### Searching for a wanted volume per atom across crystals that contain gallium

We have 11 crystals that contain gallium, and we want to find one with a volume per atom of 11.601 Å³, within 0.600 Å³. The volume per atom is calculated with r2SCAN in VASP, one candidate at a time.

To guide the search, we can use the mean atomic mass, which is known for all candidates. Here it is:

| candidate | mean atomic mass (u) |
|---|---|
| GaCuTe2 (I-42d) | 97 |
| Ba3GaO (Pm-3m) | 100 |
| GaIn5N6 (Amm2) | 61 |
| LaGa2Pt3 (P6/mmm) | 144 |
| Ga2AsN (P3m1) | 57 |
| AlGaRh2 (P-3m1) | 76 |
| Ga2GeTe4 (I-4m2) | 103 |
| Al3Ga3PN5 (P3m1) | 33 |
| Ga2Se2S (Imm2) | 66 |
| GaCuSn2O6 (R3) | 47 |
| GaCuSiSnO6 (R3) | 38 |

When we choose among the candidates, a pattern from earlier results helps. In crystals that contain gallium, those with a higher mean atomic mass mostly also have a larger volume per atom.

1. We start with GaCuSiSnO6, whose volume per atom comes out as 10.161 Å³.
2. Too low. So the next pick has a higher mean atomic mass. GaCuSn2O6, with 47 u, gives 11.358 Å³.

This lies close enough to 11.601 Å³, so the search ends with this crystal after two runs.